Which of 13 crystals of space group P-4m2 has a mean nearest-neighbour distance of 2.5517 Å, within 0.0300 Å, is determined by calculating the mean nearest-neighbour distance of one candidate at a time with PET-OMat-S in UPET 0.3.1.

Known values of the mean atomic mass are available for all candidates and are given in the following table.

```
candidate   mean atomic mass (u)
NaZnCuTe2                  81.42
AlGa2SbN4                  43.03
Cu2ICl                     72.36
AgInTe2                   119.47
Al3GaAs2P2                 45.31
Mg2Cu2SnSb                 69.36
TaAlO4                     45.32
TiAl3Co3W                  61.18
MgScGaC2                   32.60
SiGe3                      61.49
AlBN2                      16.45
Li2AlGaGe2                 42.64
ZrTlCuN2                   77.43
```

Among crystals of space group P-4m2, a higher mean atomic mass has in earlier results mostly gone with a larger mean nearest-neighbour distance, and the choice is made accordingly. The first candidate is Mg2Cu2SnSb, with a calculated mean nearest-neighbour distance of 2.6939 Å. Since the value exceeds the target, the search moves to a lower mean atomic mass and takes TiAl3Co3W (61.18 u). Its result is 2.6040 Å. As the result lies above the target, TaAlO4 is chosen next for its lower mean atomic mass of 45.32 u. It yields 1.9163 Å. With a target of 2.5517 Å, the search yields no match after three runs. The results and the guiding rule indicate a mean atomic mass between 45.32 u and 61.18 u for the wanted crystal, but the untried candidates all lie outside this interval. The result nearest to it was that of TiAl3Co3W, 2.6040 Å.